The task is to find the biaxial strain in the (0001) plane at which the band gap of Sc3AlIn2N6 (P3m1) reaches 0.506 eV, within 0.007 eV. Each run is an LDA calculation in FLEUR. The crystal structures were relaxed beforehand with a different method, PBEsol. The set of permitted settings is limited to -0.75, 0, +0.75 and +1.5 %.

Starting at 0 %, the run returns 0.566 eV.
The result lies above the target. To find the direction, a second run at +1.5 % is needed, and it gives 0.650 eV.
From the last two runs, a linear estimate places the target at about -1.07 %. At -0.75 %, the nearest setting available, the result is 0.502 eV.
The target of 0.506 eV is met within the tolerance after three runs.